**Finding the biaxial strain in the (0001) plane that gives AlBiO3 (R3c) the wanted in-plane stress**

Goal: find the biaxial strain in the (0001) plane at which AlBiO3 (R3c) has an in-plane stress of 7.4 GPa, give or take 0.9 GPa. Method: r2SCAN in VASP. The runs are limited to the following settings: -2, -1, +1 and +2 %.

Run 1 at -1 % comes out at -4.4 GPa. The value so far is too low. Since more stretching needs more tensile stress, the next run goes to +2 %, which gives 7.9 GPa. Close enough to the target of 7.4 GPa. Done after two runs. An interpolation between runs puts exactly 7.4 GPa at about +1.88 %.